The question was at which biaxial strain in the (001) plane the density of Zr2HfTiN4 (Pmm2) reaches 8.178 g/cm³, to within 0.030 g/cm³. I've tried to answer it with r2SCAN calculations in VASP. We can run at -3, -1.5, 0, +1.5 and +3 %, but not at anything in between or beyond those.

Starting at 0 %, I obtained 8.495 g/cm³. So far the value had come out too high. As stretching a crystal usually lowers its density, the sensible next step was +1.5 %, and that run gave 8.329 g/cm³.

Fitting a straight line to the last two runs points to about +2.9 %. The run at +3 %, as close to that as the settings allow, gave 8.160 g/cm³. That falls within the tolerance, so no further runs were needed.